**Tuning the volume per atom of AlGa3AsP3 (Cm) by biaxial strain in the (010) plane**

The target is a volume per atom of 22.401 Å³ for AlGa3AsP3 (Cm), with a tolerance of 0.060 Å³. The setting varied is biaxial strain in the (010) plane, and each point is calculated with MACE-MPA-0 in MACE 0.3.16. Runs are restricted to -1.5, 0, +1.5 and +3 %, with no intermediate settings possible.

We start at 0 % and obtain 21.483 Å³.

The search moves to +3 %, because the value is too low and stretching a crystal usually gives it more volume. The result there is 22.367 Å³. This is within the tolerance, so the search ends after two runs.